This search seeks the biaxial strain in the (001) plane for which YSc4InN6 (C2/m) has a mean nearest-neighbour distance of 2.241 Å, with a tolerance of 0.001 Å. Each run is a PBEsol calculation performed in VASP 6.6.1. Calculations are available only at the following settings: 0, +0.8, +1.6 and +2.4 %.

The first run, at 0 %, gives 2.225 Å. The result up to this point is too low. Given that stretching a crystal usually moves its atoms apart, the setting +0.8 % is examined next. It gives 2.233 Å. Drawing a straight line through the two most recent points, one expects the target at roughly +1.60 %. The run at +1.6 %, the nearest available setting, gives 2.241 Å. The result lies within the tolerance, so the search is concluded.